### Strain along [1-100] under uniaxial stress required for a target volume per atom in MgS (P6_3mc)

This section determines the strain along [1-100] under uniaxial stress for which MgS (P6_3mc) has a volume per atom of 22.99 Å³, with a tolerance of 0.01 Å³. The calculations were done with VASP at the PBE level. Permitted settings for the runs: -1.5, -1, -0.5 and 0 %.

A first calculation at 0 % yields 23.06 Å³.

The last value is too high. Because stretching a crystal usually gives it more volume, the search moves to -1 %. The result there is 22.99 Å³. The result is within the tolerance, so no further runs are needed. Total: two runs.